A search among crystals of space group I4/m that contain nitrogen for a wanted shear modulus

The task is to find, among 10 crystals of space group I4/m that contain nitrogen, one whose shear modulus equals 94.0 GPa within 0.9 GPa. Calculations with PET-OMAD-S in UPET are done one candidate at a time.

We begin with known results. Earlier calculations provide the formation energy of each candidate, as listed below.

```
candidate  formation energy (eV/atom)
Sc4InN5                         -1.62
HfNb4N5                         -1.38
Hf5CN4                          -1.80
Y4HfN5                          -1.92
ZrTi4N5                         -1.93
Sc4AlN5                         -1.88
ZrHf4N5                         -1.95
YIn4N5                          -0.26
Nb4CN4                          -0.99
YAl4N5                          -1.28
```

The choice is guided by a trend. For crystals of space group I4/m that contain nitrogen, those with a higher formation energy mostly show a lower shear modulus.

The first candidate is Nb4CN4. Its shear modulus comes out as 140.2 GPa. The value is too high. A higher formation energy is called for, so YIn4N5 comes next (-0.26 eV/atom). The result is 94.5 GPa. This is the crystal we were looking for.